We want to find the strain along [11-20] under uniaxial stress at which Ti3WCN3 (P3m1) has a volume per atom of 10.26 Å³, to within 0.01 Å³, using PBE calculations in VASP. Calculations are available only at the following settings: 0, +0.5, +1 and +1.5 %.

Starting at 0 %, the result is 10.20 Å³. With the result too low, we can rely on a simple physical fact: stretching a crystal usually gives it more volume. The setting that this suggests next is +0.5 %, and it gives 10.23 Å³. From a linear estimate based on the last two runs, the target should be reached near +1.00 %. The closest setting we can use is +1 %, and it yields 10.26 Å³. Since this agrees with 10.26 Å³ within the tolerance, the search is complete after three runs.

It is useful to see these runs side by side, so the table below repeats each of them in the order in which it was made.

| strain (%) | volume per atom (Å³) |
|---|---|
| 0 | 10.20 |
| 0.5 | 10.23 |
| 1 | 10.26 |